**Finding the pressure that gives NbMoSe4 (P-6m2) the wanted lattice parameter a**

Using PBE+D3(BJ) in VASP 6.6.1, we look for the pressure at which the lattice parameter a of NbMoSe4 (P-6m2) equals 3.257 Å to within 0.004 Å. Keep in mind that calculations are available only at 0, 2, 4, 6 and 8 GPa, so the answer has to be one of these settings.

Starting at 2 GPa, we find 3.325 Å. So far the result is too high. Recall that pressure usually shortens the lattice parameters. Following that, we try 4 GPa next and obtain 3.302 Å. Fitting a straight line to the last two results suggests 7.9 GPa. Rounding to the nearest available setting, we run 8 GPa and get 3.260 Å. That is close enough to the target of 3.257 Å, and the search ends after three runs.